A search is made among 12 crystals that contain carbon for a density of 3.237 g/cm³, within 0.400 g/cm³. One candidate at a time is calculated, with rSCAN in VASP. Each candidate's mean atomic mass is known from the start. The values are as follows.

```
candidate,mean atomic mass (u)
HfC (rock salt),95
NbRuCN (P3m1),55
GeSn3C2 (Cm),75
W2GeC (P6_3/mmc),113
LaNi2B2C (I4/mmm),48
Mg2C3 (C2/m),17
SiC3 (P-4m2),16
Ca3TeC (Pm-3m),52
Ta2NbC3 (P-3m1),82
Ti4CN (I-4m2),36
NbCrC2 (R-3m),42
WMoSiC (P3m1),80
```

Earlier results for crystals that contain carbon show that those with a higher mean atomic mass mostly have a higher density. This was used to guide the choice. A first calculation, for Ta2NbC3, gives 12.127 g/cm³. Too high. Next comes SiC3, whose mean atomic mass is lower (16 u). Result: 3.345 g/cm³. This crystal matches the target, so the search is stopped. Total: two runs.